Search among crystals that contain arsenic for a target band gap

Our aim was to identify, among 10 crystals that contain arsenic, a crystal with a band gap of 2.055 eV to within 0.070 eV. Each candidate's band gap was calculated in turn with PBE0@PBE in GPAW. All calculations start from structures that had previously been relaxed with PBE+D3(BJ). The following table lists the candidates together with their mean atomic mass, known in advance.

```
candidate  structure  mean atomic mass (u)
As2S3           Pnma                  49.2
SrPbAsI         Pmm2                 124.2
SbAsS3        Pmn2_1                  58.6
AgAsH4O4        P2/m                  25.1
SbAs7S12          Pm                  51.5
GaAsP2            Cm                  51.6
GaBAsN         P-6m2                  42.4
Mg4AsI5       I4/mmm                  80.7
LiAsO3           R3m                  26.0
LiAsNF           R3m                  28.7
```

Since earlier work on crystals that contain arsenic found that a higher mean atomic mass usually accompanies a smaller band gap, the candidates were chosen with this in mind.

Our starting point was LiAsO3, for which the calculation gave 3.150 eV. Since the value lay above the target, the next candidate was Mg4AsI5, which has a higher mean atomic mass of 80.7 u, and its calculation returned 2.489 eV. From a linear estimate based on the last two results we expected the target near a mean atomic mass of 116.6 u, so we took SrPbAsI, the closest remaining candidate at 124.2 u, and obtained 1.339 eV. Taken together, the results so far and the rule that guided the search place the wanted crystal at a mean atomic mass between 80.7 u and 124.2 u, yet none of the untried candidates falls in that range, so the search ends here without a match. The closest result was that of Mg4AsI5, at 2.489 eV.